The question is at which biaxial strain in the (001) plane the mean nearest-neighbour distance of Fe2Co3Pt3 (P4mm) reaches 2.5530 Å, within 0.0006 Å. Calculations with MACE-MPA-0 in MACE answer it. Only the settings 0, +0.8, +1.6 and +2.4 % are available for runs.

A first calculation at 0 % yields 2.5584 Å.

The first setting tried was the outermost one available. The value it produced was too high. Only one direction is left open. The next run uses +1.6 % and returns 2.5531 Å.

The tolerance is met. The search is complete after two runs.